The density of Mg5ZnO6 (P31m) as a function of share of Mg replaced by Cd

Calculations with PBEsol, run in VASP 6.6.1, are used to locate the share of Mg replaced by Cd at which the density of Mg5ZnO6 (P31m) comes to 4.1 g/cm³, with a tolerance of 0.2 g/cm³. Calculations are available at 0, 20, 60, 80 and 100 % and at no other settings.

Starting at 100 % gives a value of 6.5 g/cm³. The first run was placed at one end of the range of settings, and its result came out too high. Only settings on one side are left to try, so the search moves to 60 %, which gives 5.5 g/cm³.

A linear estimate from the last two results puts the target near 4 %. The closest setting that can be used is 0 %, where the result is 3.3 g/cm³. Drawing a straight line through the two latest points, one expects the target at roughly 22 %. At 20 %, the nearest setting available, the calculation gives 4.1 g/cm³. Since this falls within the tolerance, the search is complete.